**How the share of As replaced by P is chosen to give Hg2GeSnAs4 (I-4) a wanted density**

At which share of As replaced by P does the density of Hg2GeSnAs4 (I-4) come to 6.32 g/cm³, within 0.03 g/cm³? This is found out here by a series of calculations with MACE-MPA-0+D3(BJ), carried out in MACE 0.3.16. Calculations can be run only at the following settings: 0, 25, 50, 75 and 100 %.

At 50 %, the first run gives 6.66 g/cm³.

Here the result lies too high. To find out which way to go, a second run is needed, and it is made at 100 %. A value of 6.31 g/cm³ is obtained.

The target is therefore met within the tolerance, and the search ends here after two runs.

By interpolation between the runs, a value of exactly 6.32 g/cm³ is expected at about 98.6 %.